**Finding the share of Ni replaced by Cu that gives AlNi (CsCl type) a chosen density**

We look for the share of Ni replaced by Cu that brings the density of AlNi (CsCl type) to 5.76 g/cm³ within 0.01 g/cm³, using PBE in GPAW. Only 0, 25, 50, 75 and 100 % are available as settings for the runs.

The search begins at 25 %, which gives 5.82 g/cm³. The result lies above the target. To find the direction, we run at 75 %, which yields 5.70 g/cm³. The linear estimate from the last two runs points to about 50 %. We run at 50 %, the closest available setting, and obtain 5.76 g/cm³. We accept this result, since it falls within the tolerance around the target 5.76 g/cm³. The search ends after three runs.

The following table collects the runs in the sequence in which they are carried out.

| share replaced (%) | density (g/cm³) |
|---|---|
| 25 | 5.82 |
| 75 | 5.70 |
| 50 | 5.76 |